**Formation energy screening of crystals that contain mercury**

We calculate the formation energy of 11 crystals that contain mercury one by one with PBE+D3(BJ) in CP2K 2026.2 until one lands within 0.030 eV/atom of -0.735 eV/atom.

Earlier calculations supply the mean nearest-neighbour distance for every candidate. The table collects these values.

```
candidate          mean nearest-neighbour distance (Å)
NaHgAs (P4/nmm)                                   2.87
ZnCdHgTe3 (P3m1)                                  2.75
HgSO4 (F-43m)                                     1.61
CaHgCl4 (P-4m2)                                   2.65
Hg4Te2SeS (Pm)                                    2.67
ZnHgSbI (P3m1)                                    2.74
HgBiO2 (C2/m)                                     2.24
CdHgS2 (P3m1)                                     2.56
Cd3HgSe2S2 (Pmm2)                                 2.59
ZnHgPI (P3m1)                                     2.56
Ag2HgSn (F-43m)                                   3.00
```

The choice draws on earlier results for crystals that contain mercury: where the mean nearest-neighbour distance is larger, the formation energy is mostly higher as well. The first calculation, for CdHgS2, returns a formation energy of -0.474 eV/atom. To bring the value down, we pick a crystal with a smaller mean nearest-neighbour distance, HgBiO2 at 2.24 Å. It gives -0.737 eV/atom. This crystal fits the target of -0.735 eV/atom, and the search stops here.